Starting from 13 films that contain germanium, candidates were calculated one by one with PBE in VASP to find one with a minimum direct gap of 1.93 eV, within 0.08 eV. Earlier calculations had already given the mean nearest-neighbour distance for every candidate, as shown in the following table.

```
candidate        crystal structure    film  mean nearest-neighbour distance (Å)
MgGeN2(010)                 Pna2_1  16.6 Å                                1.907
In2Ge2O7(110)                 C2/m   5.3 Å                                1.844
GePb(110)              zinc blende   4.6 Å                                2.773
GeSnN2(010)                   Ima2   7.8 Å                                1.924
ZnGeN2(100)                 Pna2_1  11.0 Å                                1.868
SiGeO4(010)                 P2_1/c   4.4 Å                                1.753
ZnGeP2(110)                  I-42d   5.8 Å                                2.316
TiGeO4(100)                   Cmmm  16.2 Å                                1.887
Al4GeO8(001)                  C2/m   7.6 Å                                1.797
MgGeO3(001)                   C2/c   5.1 Å                                1.800
GeSnTeSe(11-20)                R3m   4.2 Å                                2.703
TiGe2O6(001)                    C2   5.9 Å                                1.715
HfGeO4(100)                  I-4m2   7.7 Å                                1.878
```

Among films that contain germanium, a larger mean nearest-neighbour distance mostly went with a smaller minimum direct gap in earlier results, and the search made use of this.

The search started from TiGe2O6(001), which gave 2.83 eV. To bring the value down, a larger mean nearest-neighbour distance was needed. GeSnN2(010), with a mean nearest-neighbour distance of 1.924 Å, came next and gave 1.89 eV. This crystal satisfied the target within the tolerance, and no further candidates were checked.